### Band gap of LiSiNO (Pca2_1) as a function of strain along [010] under uniaxial stress

We search for the strain along [010] under uniaxial stress that brings the band gap of LiSiNO (Pca2_1) to 5.39 eV within 0.01 eV, using PBE in the unnamed plane-wave code. We can run calculations only at -3.6, -2.4, -1.2 and 0 %.

The first run, at 0 %, gives 5.30 eV. Because the first run sits at an end of the range and falls short, the search continues on the one remaining side. Setting -2.4 % follows and yields 5.39 eV. The result lies within the tolerance, which ends the search after two runs.